We want the biaxial strain in the (001) plane at which In6Sn (C2/m) has a density of 7.366 g/cm³, to within 0.004 g/cm³. The runs below use PBEsol in VASP. Keep in mind that the calculations are available at -1.5, -0.75, 0, +0.75 and +1.5 % and at no other settings.

Run 1 is at 0 % and yields 7.438 g/cm³.

The current value is too high, and stretching a crystal usually lowers its density. This points to +1.5 % as the next setting. The run gives 7.356 g/cm³.

The target is bracketed by 0 % and +1.5 %. A run at +0.75 %, in between, gives 7.366 g/cm³.

That result is close enough to the target, and the search ends.

All of the runs discussed so far are summarised below, in the order in which they were performed.

```
strain (%)  density (g/cm³)
0                     7.438
1.5                   7.356
0.75                  7.366
```